Search over biaxial strain in the (001) plane for a prescribed volume per atom in ZrTi3O8 (Pm)

Calculations with r2SCAN in the unnamed plane-wave code were used to find the biaxial strain in the (001) plane that brings the volume per atom of ZrTi3O8 (Pm) to 17.203 Å³ within 0.020 Å³. The computed settings are restricted to -2.4, -1.6, -0.8 and 0 %.

At -0.8 %, the first calculation yields 17.468 Å³.

It is known that stretching a crystal usually gives it more volume. As the value so far is too high, the next run used -2.4 % and yielded 17.190 Å³.

This value lies within the tolerance of the target, and the search stops here.

Exactly 17.203 Å³ is expected at about -2.325 %, as interpolated between the runs.